### Determination of the thickness of a film with (100) faces that gave NiPt (C2/m) the wanted density of states near the Fermi level

The task was to find the thickness of a film with (100) faces at which the density of states near the Fermi level of NiPt (C2/m) reached 1.622 states/eV per atom, within 0.010 states/eV per atom. This was determined with PBE calculations in the unnamed code. The calculations could be set up at 4.4, 8.7, 13.1 and 17.4 Å and at no other settings.

The search started at 4.4 Å, which gave 1.799 states/eV per atom.
Since the first run was already at the limit of the range and gave too high a value, the remaining settings all lay in one direction. 8.7 Å was selected next. Result: 1.627 states/eV per atom.
That value lay within the tolerance, and the search was closed.